We search for the pressure at which the volume per atom of Hf2TiMoN4 (P4mm) reaches 10.492 Å³ within 0.020 Å³, using PET-OMAD-S calculations in UPET 0.3.1. The available settings are limited to 0, 3, 6 and 9 GPa.

The search begins at 0 GPa, which gives 10.622 Å³.

The current value is too high. Since pressure lowers the volume per atom, the next run uses 3 GPa and gives 10.500 Å³. This lies within the tolerance of the target, and the search ends here.